### Density of states near the Fermi level of AlPt (CsCl type) as a function of thickness of a film with (110) faces

The thickness of a film with (110) faces at which the density of states near the Fermi level of AlPt (CsCl type) equals 0.587 states/eV per atom, to within 0.010 states/eV per atom, is found by calculations in FLEUR with PBEsol. The structures used here are those relaxed with r2SCAN. The set of settings for which results can be obtained is limited to 4.3, 6.5, 8.6 and 10.8 Å.

At 10.8 Å, the first run yields 0.364 states/eV per atom. The first run lies at a limit of the range, and its result is too low. Only one direction is left. The run at 6.5 Å gives 0.418 states/eV per atom. The step was in the right direction but too small. At 4.3 Å, further along, the value is 0.589 states/eV per atom. This meets the target 0.587 states/eV per atom within the tolerance. The search ends, having taken three runs.